The objective was a lattice parameter a of 3.125 Å (tolerance 0.005 Å) for LiAlO2 (P3m1), adjusted through the share of Al replaced by Ga. Runs were done in GPAW 26.7.0 with PBEsol. The available runs covered 0, 33.3, 66.7 and 100 %, and nothing in between or beyond.

At 0 %, the initial run yielded 3.062 Å. The search started from an end setting, where the value was found to be too low. This left settings on one side only. 66.7 % followed and yielded 3.124 Å. This was within the tolerance, and the search ended after two runs.